The task is to find which of 10 crystals of two elements has a minimum direct gap of 0.81 eV, within 0.10 eV. The minimum direct gap is calculated for one candidate at a time with PBEsol+D3(BJ) in PySCF. These calculations start from structures relaxed with another method, r2SCAN.

The mean atomic mass of each candidate is already known and is listed below.

```
candidate	mean atomic mass (u)
ZnSe (wurtzite)	72
ZnTe (P6_3mc)	96
K3P (Fm-3m)	37
BaO (rock salt)	77
K3Sb (Fm-3m)	60
K3Bi (Fm-3m)	82
GaS (Pnnm)	51
NaBr (rock salt)	51
NaF (rock salt)	21
ZnS (wurtzite)	49
```

The choice of candidate follows a trend from earlier results for crystals of two elements: where the mean atomic mass is higher, the minimum direct gap is mostly smaller.

1. The first candidate is ZnS, with a minimum direct gap of 2.02 eV.
2. The result lies above the target. Next is K3Sb, whose mean atomic mass of 60 u is higher, and the calculation gives 0.74 eV.

This crystal is the one that was looked for, and the search ends after two runs.